The question is which of 11 crystals of space group R-3m has a minimum direct gap of 1.483 eV to within 0.050 eV. The minimum direct gap is obtained candidate by candidate from r2SCAN+rVV10 calculations in VASP 6.6.1. For each candidate, the mean atomic mass is known in advance, as the following table shows.

```
candidate,mean atomic mass (u)
Pb4Bi2Te2S5,127.87
ScInN2,46.95
LiInSe2,69.93
InAuO2,85.95
La2GeI2,120.85
As2Te2Se,96.80
InAgO2,63.67
PbSb2Te4,137.30
Bi2Te2Se,150.43
Sb2Te2Se,115.54
Sb2Se3,96.09
```

For crystals of space group R-3m, earlier results indicate that the mean atomic mass and the minimum direct gap mostly move in opposite directions, with a higher mean atomic mass going with a smaller minimum direct gap. We let this guide the search.

For the first candidate, Sb2Se3, the calculation gives 0.146 eV.

That is too low, so the next candidate should have a lower mean atomic mass: ScInN2, with 46.95 u, which gives 3.018 eV.

The linear estimate from the last two results is a mean atomic mass of roughly 73.21 u. Among those left, LiInSe2, at 69.93 u, is nearest, and its calculation gives 1.488 eV.

The search is thus finished after three runs, since this crystal is the one we set out to find.